Searching crystals that contain zinc for a target mean nearest-neighbour distance

Which of 12 crystals that contain zinc has a mean nearest-neighbour distance of 2.447 Å, to within 0.030 Å? Calculations with PBEsol in Quantum ESPRESSO, one candidate at a time, answer this.

We already have the mean atomic mass for all the candidates. It is given in the table below.

| candidate | mean atomic mass (u) |
|---|---|
| ZnCdCu4Pb2Te8 (Amm2) | 116.7 |
| Y2ZnCu (Heusler) | 76.7 |
| Mg2Zn3Cd3O8 (Pm) | 44.4 |
| Zn3Ni3Au2 (P-4m2) | 95.8 |
| ZnCd3TeSe3 (P3m1) | 95.9 |
| ZnCd3O4 (Pm-3m) | 58.3 |
| HgZnTe2 (P6_3mc) | 130.3 |
| Zn7Se3S4 (R3m) | 58.8 |
| CsKZnS2O6 (R3m) | 36.1 |
| NaLiZn3Te4 (P-43m) | 81.8 |
| ZnCd5S6 (R3) | 68.3 |
| Zn6Te5S (P-4m2) | 88.5 |

For crystals that contain zinc, previous results suggest that the mean nearest-neighbour distance is usually larger when the mean atomic mass is higher. This steers the search.

The search begins with Y2ZnCu, giving 3.004 Å.

This is above the target, so we move to a crystal with a lower mean atomic mass, namely CsKZnS2O6 (36.1 u), which gives 1.856 Å.

The last two results, taken on a straight line, reach the target at a mean atomic mass of approximately 57.0 u. The candidate closest to this value is ZnCd3O4 (58.3 u), for which the result is 2.309 Å.

From a straight line through the last two results, the mean atomic mass we want is about 65.1 u. The nearest remaining candidate is ZnCd5S6 (68.3 u), giving 2.439 Å.

This is the crystal we were looking for, so the search ends here.